### Screening crystals of four elements for a target band gap

Which of 16 crystals of four elements has a band gap of 1.3 eV (tolerance 0.1 eV)? Candidates are evaluated sequentially with r2SCAN in the unnamed code. For each candidate, the formation energy is available from earlier calculations and is given in the table below.

\begin{tabular}{lrr}
\hline
candidate & structure & formation energy (eV/atom) \\
\hline
TiZnTeC & R3m & 0.16 \\
TaNbAg2O6 & R-3 & -2.15 \\
SrHfAl2O6 & P4/mmm & -3.20 \\
Hf2GeSnO8 & Immm & -2.75 \\
Ti2VCN2 & P3m1 & -1.46 \\
AlGa2AsN2 & P3m1 & -0.51 \\
Zn3CdSeS3 & Amm2 & -0.88 \\
ScGaCu2O4 & P-3m1 & -2.02 \\
Ga4In4AsP7 & Pm & -0.42 \\
Ga4In4As7P & Pm & -0.40 \\
GaIn4Sb3As2 & Cm & -0.27 \\
Ca3Ag3SbAs2 & P-62m & -0.88 \\
ZnCdPbO4 & Pmma & -1.27 \\
Al2In2Sb3As & Cmm2 & -0.29 \\
Sr2SiGeO6 & Fm-3m & -2.72 \\
BaZrAg2Te4 & Cmm2 & -0.88 \\
\hline
\end{tabular}

Candidates are ordered using a trend found earlier for crystals of four elements, in which a higher formation energy mostly goes with a smaller band gap. The first candidate, Ti2VCN2, gives a band gap of 0.0 eV. The result is too low. Next is a crystal with a lower formation energy: Hf2GeSnO8, with -2.75 eV/atom. It gives 2.7 eV. Assuming a straight line through the last two results, the target lies at a formation energy of about -2.08 eV/atom. ScGaCu2O4 (-2.02 eV/atom) is closest and yields 1.4 eV. This crystal is therefore identified as the one sought, and no further candidates are examined.